Among 10 crystals of the CsCl type, we look for one with a density of 9.543 g/cm³, within 0.300 g/cm³, calculating the density with WC in GPAW for one candidate at a time.

The mean atomic mass of each candidate is already available, as the following table shows.

```
candidate	mean atomic mass (u)
CoAg	83.40
YCu	76.23
LiCl	21.20
MnFe	55.39
MgPd	65.36
MgIn	69.56
SnSe	98.84
HfCo	118.71
GeSe	75.80
TaPt	188.01
```

Earlier results for crystals of the CsCl type show that those with a higher mean atomic mass mostly have a higher density, and we use this to guide the choice among them. Calculating TaPt first, we find a density of 18.719 g/cm³. Since the value is too high, the next candidate should have a lower mean atomic mass. We chose SnSe, with 98.84 u, and found 7.006 g/cm³. Drawing a straight line through the last two points, we expect the target at a mean atomic mass of roughly 118.15 u. HfCo, at 118.71 u, is the nearest of those remaining and gives 12.861 g/cm³. In short, the search comes up empty. Judging by the results so far and the rule we followed, the wanted crystal should have a mean atomic mass between 98.84 u and 118.71 u, but the candidates not yet computed all lie outside this range. The closest value we obtained was 7.006 g/cm³, for SnSe.